**Target net spin moment per atom among crystals that contain arsenic**

Among 8 crystals that contain arsenic, one with a net spin moment per atom of 0.77 μB ± 0.03 μB is to be found. rev-vdW-DF2 calculations in VASP are made for one candidate at a time. The crystal structures had been relaxed with PBEsol before these calculations.

From earlier calculations, the following values of density of states near the Fermi level are available for the candidates:

```json
[
  {"candidate": "Cr3MoAs4", "structure": "P2/m", "DOS within 0.2 eV of the Fermi level (states/eV per atom)": 0.74},
  {"candidate": "Cr3RuAs4", "structure": "P2/m", "DOS within 0.2 eV of the Fermi level (states/eV per atom)": 0.64},
  {"candidate": "Mn3Ni3AsP2", "structure": "P-6", "DOS within 0.2 eV of the Fermi level (states/eV per atom)": 0.63},
  {"candidate": "Fe2AsBr", "structure": "P-6m2", "DOS within 0.2 eV of the Fermi level (states/eV per atom)": 0.92},
  {"candidate": "Cr2Cu2AsP", "structure": "P4mm", "DOS within 0.2 eV of the Fermi level (states/eV per atom)": 0.49},
  {"candidate": "LiFeAs", "structure": "P4/nmm", "DOS within 0.2 eV of the Fermi level (states/eV per atom)": 0.62},
  {"candidate": "SrMn2As2", "structure": "P-3m1", "DOS within 0.2 eV of the Fermi level (states/eV per atom)": 0.74},
  {"candidate": "MnAs", "structure": "Pnma", "DOS within 0.2 eV of the Fermi level (states/eV per atom)": 0.56}
]
```

Among crystals that contain arsenic, a higher density of states near the Fermi level has mostly been found together with a larger net spin moment per atom in earlier results. The choice of the next candidate was guided by this.

A first calculation for Cr3MoAs4 yields 0.88 μB. With the result above the target, Cr3RuAs4 is calculated next, as its density of states near the Fermi level of 0.64 states/eV per atom is lower. This yields 0.91 μB. For Cr3RuAs4, the value moved away from the target, contrary to the rule of thumb. The density of states near the Fermi level is therefore not the only factor, and the search goes on. Since the value is too high, a lower density of states near the Fermi level is looked for. LiFeAs (0.62 states/eV per atom) is chosen and gives 0.09 μB. The value lies below the target, and a candidate with a higher density of states near the Fermi level is taken: Mn3Ni3AsP2 (0.63 states/eV per atom), which gives 0.75 μB. The search is complete at this point. The crystal sought is this one, found after four runs.